Among 12 crystals with the fcc structure, we look for one with a bulk modulus of 36 GPa ± 6 GPa. Candidates are calculated one by one with PET-MAD-S 1.6 in UPET 0.3.1.

Each candidate's mean nearest-neighbour distance, as found in earlier calculations, is given in the table.

| candidate | mean nearest-neighbour distance (Å) |
|---|---|
| Zr | 3.221 |
| Ru | 2.679 |
| Sc | 3.299 |
| Mg | 3.188 |
| Li | 3.096 |
| Ca | 3.936 |
| Ga | 2.932 |
| Hf | 3.168 |
| Pd | 2.761 |
| Y | 3.611 |
| Lu | 3.419 |
| Ag | 2.912 |

Since earlier results for crystals with the fcc structure mostly pair a larger mean nearest-neighbour distance with a lower bulk modulus, the search is guided by the mean nearest-neighbour distance.

1. Ru is calculated first and gives 255 GPa.
2. Since the value is too high, the next candidate has a larger mean nearest-neighbour distance: Y, with 3.611 Å. Result: 35 GPa.

The search is over: this is the crystal sought. Total: two runs.